The question addressed is which biaxial strain in the (001) plane gives In3As2P (Imm2) a density of 5.236 g/cm³ to within 0.008 g/cm³. The answer comes from a series of r2SCAN calculations in VASP. The available settings are -1.6, -0.8, 0, +0.8 and +1.6 %, and runs at any other setting are not possible.

The search begins at -0.8 %, where the calculation gives 5.318 g/cm³. The latest result is too high. The next setting is taken from the side indicated by the fact that stretching a crystal usually lowers its density, so the search proceeds to +0.8 %, where the value is 5.241 g/cm³. The value is close enough to the target, and the workflow ends the search at this point.